This section searches 12 crystals that contain potassium for one with a formation energy of -1.318 eV/atom, within 0.080 eV/atom, calculating one candidate at a time with PBEsol in GPAW 26.7.0.

Earlier calculations give the following values of volume per atom for the candidates.

| candidate | structure | volume per atom (Å³) |
|---|---|---|
| K3Mg2CdF9 | P-3m1 | 13.9 |
| K2SnCl6 | P4/mnc | 27.2 |
| KLiTe | P4/nmm | 29.1 |
| K2NaCoF6 | F-43m | 16.4 |
| K2PbO3 | Cmcm | 18.6 |
| KLaZr2O6 | I-42m | 13.6 |
| KCuF3 | cubic perovskite | 12.9 |
| KCdCClO3 | P-6m2 | 16.1 |
| CsKSnF6 | P3m1 | 17.5 |
| KAg3Se2 | C2/m | 23.0 |
| KAgBr2 | P-3m1 | 28.1 |
| KLaHfNbO6 | F-43m | 13.3 |

In earlier results for crystals that contain potassium, those with a larger volume per atom were mostly the ones with a higher formation energy. This is used to pick the next candidate. First comes KLaHfNbO6, whose formation energy comes out as -2.996 eV/atom. Too low. Moving to a larger volume per atom, the next choice is KAg3Se2 (23.0 Å³), which yields -0.395 eV/atom. A straight line through the last two results puts the target at a volume per atom of about 19.6 Å³. Of the candidates left, K2PbO3 comes nearest (18.6 Å³), and it gives -1.270 eV/atom. That is close enough to -1.318 eV/atom, so the search stops after three runs.